To find the strain along [0001] under uniaxial stress that brings the minimum direct gap of InP (wurtzite) to 1.10 eV (tolerance 0.01 eV), we ran a series of r2SCAN calculations in the unnamed code. Only the settings -1, 0, +1 and +2 % are accessible in the present set of runs.

Starting from -1 %, we obtain 1.17 eV.

0 % was tried next, because the first run, made at the end of the range of settings, gave a value that was too high and left candidates on one side only. It gave 1.10 eV.

This lies within the tolerance, and the search for 1.10 eV ended after two runs.